**Finding the strain along [110] under uniaxial stress that gives NiSi3P4 (I-42m) a desired volume per atom**

To find out which strain along [110] under uniaxial stress gives NiSi3P4 (I-42m) a volume per atom of 17.37 Å³, within 0.02 Å³, we carry out a series of LDA calculations in VASP. Calculations are available only at the following settings: 0, +1.5, +3 and +4.5 %.

The search opens with a run at 0 %, which gives 17.03 Å³. With the result too low, we can rely on a simple physical fact: stretching a crystal usually gives it more volume. The setting that this suggests next is +1.5 %, and it gives 17.15 Å³. A linear estimate from the last two points puts the target near +4.3 %, so we run at +4.5 %, the closest setting, and obtain 17.37 Å³. This is within the tolerance, so +4.5 %, with 17.37 Å³, answers the question after three runs.

The table below lists every run described above, in the order in which it was carried out.

<table>
<tr><th>strain (%)</th><th>volume per atom (Å³)</th></tr>
<tr><td>0</td><td>17.03</td></tr>
<tr><td>1.5</td><td>17.15</td></tr>
<tr><td>4.5</td><td>17.37</td></tr>
</table>